The task is to find the share of Sn replaced by Zr at which the lattice parameter b of SnO2 (C2/m) reaches 3.943 Å, within 0.006 Å. Calculations with rigid-ion Morse in LAMMPS answer this. Calculations are available only at 0, 25, 50, 75 and 100 %.

The starting point is 25 %. There the value is 3.988 Å.

The result is too high. A single run cannot show the direction. The next run is at 0 %, and it gives 3.939 Å.

The result matches the target of 3.943 Å within the tolerance. No further run is needed.

Interpolation between the runs puts exactly 3.943 Å at about 2.0 %.